### Screening films with (11-20) faces by electron affinity

The question is which of these 11 films with (11-20) faces has an electron affinity of 1.33 eV, within 0.10 eV. The electron affinity is calculated with optB88-vdW in CP2K, one candidate at a time. The crystal structures were relaxed with PBEsol beforehand, and these calculations use those geometries. For each candidate, the band gap from earlier calculations is as follows.

```
candidate          crystal structure             film  band gap (eV)
BaCaF4(11-20)                   R-3m            4.1 Å           5.85
AlTlAsP(11-20)                  P3m1            8.2 Å           1.18
LaYO3(11-20)                    P3m1            3.8 Å           2.76
SrAlGeH(11-20)                  P3m1            4.2 Å           0.49
SiGe2Sn(11-20)                   R3m  6.2 Å, H-capped           1.35
AgInTe2(11-20)                  R-3m            4.2 Å           1.77
AlGa4As3P2(11-20)                R3m            5.9 Å           0.32
AlInSbAs(11-20)                  R3m            4.3 Å           1.57
SnC(11-20)                  wurtzite  7.1 Å, H-capped           2.97
Ga5As4P(11-20)                   R3m            4.0 Å           1.57
Al2GaP3(11-20)                  P3m1            7.7 Å           1.43
```

In earlier results for films with (11-20) faces, the band gap and the electron affinity mostly move in opposite directions. A larger band gap therefore points to a smaller electron affinity, and that guides the choice. The first candidate is AlInSbAs(11-20), with an electron affinity of 3.76 eV. That is too high, so the next pick has a larger band gap: BaCaF4(11-20), with 5.85 eV. It gives 1.28 eV. That result is within the tolerance of the target, so this is the crystal the search was after.